The strain along [010] under uniaxial stress is adjusted until the volume per atom of Si2Ge9Sn (Cm) lies within 0.030 Å³ of 23.849 Å³. Each run uses PBEsol as implemented in GPAW. The calculations are available only at the following settings: 0, +1.5, +3 and +4.5 %.

The first run, at 0 %, gives 23.249 Å³.

The last result was too low. The correction follows from the fact that stretching a crystal usually gives it more volume. The next run was made at +1.5 %. This gave 23.458 Å³.

The last two runs suggest, by a linear estimate, a setting of about +4.3 %. The closest available one is +4.5 %. It gives 23.835 Å³.

This value is within the tolerance. The search ends after three runs.